**Search for the pressure that yields a target mean nearest-neighbour distance in Sr2MnFeO6 (Fm-3m)**

A target mean nearest-neighbour distance of 2.0754 Å for Sr2MnFeO6 (Fm-3m), within 0.0020 Å, is approached by varying the pressure, with each run computed using PBE in Quantum ESPRESSO 7.5. No settings other than 0, 2.5, 5 and 7.5 GPa were available for the calculations.

A value of 2.0861 Å results from the initial calculation at 0 GPa. Because pressure usually brings the atoms closer together and the current value was too high, 5 GPa was chosen for the next run, giving 2.0638 Å.

Linear estimation based on the last two runs gives a setting of about 2.4 GPa. The run at 2.5 GPa, the closest available, results in 2.0749 Å. The tolerance is therefore satisfied, and the search was completed after three runs.